Using MACE-MPA-0+D3(BJ) in MACE 0.3.16, we looked for the biaxial strain in the (001) plane at which the volume per atom of Al2Ga2SiO8 (Cm) comes to 10.31 Å³, allowing a deviation of 0.02 Å³. The available runs are restricted to -0.75, 0, +0.75 and +1.5 %, and intermediate settings were not computed.

We started at 0 %, which gives 10.14 Å³. It is known that stretching a crystal usually gives it more volume. As the value so far is too low, the search turned to +1.5 %, where the result was 10.35 Å³. With the target between the values at 0 % and +1.5 %, we tried +0.75 %, between the two, which yields 10.25 Å³. Between the neighbouring settings +0.75 % and +1.5 % the result crosses the target of 10.31 Å³, but neither lies within the tolerance, so no available setting fits. Of the two, +1.5 % comes closest with 10.35 Å³, and a linear estimate puts the target at about +1.20 %.